Pressure required for a target density in La2HfPbO6 (R-3)

The question here is at which pressure the density of La2HfPbO6 (R-3) reaches 7.753 g/cm³, within 0.020 g/cm³. Calculations with PET-OMat-S in UPET 0.3.1 are used to answer it. The available settings are limited to 0, 1.5, 3 and 6 GPa, and no runs are possible between or beyond them.

Starting at 0 GPa, the calculation gives 7.614 g/cm³. The value so far is too low. Since pressure raises the density, the next run moves to 3 GPa, which gives 7.869 g/cm³. A straight line through the last two runs reaches the target at about 1.6 GPa. The nearest available setting is 1.5 GPa, which gives 7.744 g/cm³. That is within the accepted range of the target, so the search finishes here.